### Finding the biaxial strain in the (0001) plane that gives NaLiNb2O6 (R3) a chosen minimum direct gap

We want the biaxial strain in the (0001) plane at which NaLiNb2O6 (R3) has a minimum direct gap of 5.681 eV, give or take 0.008 eV, and find it with GLLB-SC in GPAW. For the structures, we used geometries relaxed with PBEsol. Any answer must be taken from the settings that can actually be run, which are -3.6, -2.4, -1.2 and 0 %.

At 0 %, the first value obtained is 5.576 eV. The first run used the setting at one end of the range, and its value came out too low. That leaves only the settings on one side, so -1.2 % is tried next. It gives 5.633 eV.

A straight line through the last two runs reaches the target at about -2.2 %. The nearest available setting is -2.4 %, which gives 5.684 eV. That is close enough to the target of 5.681 eV, and the search stops after three runs.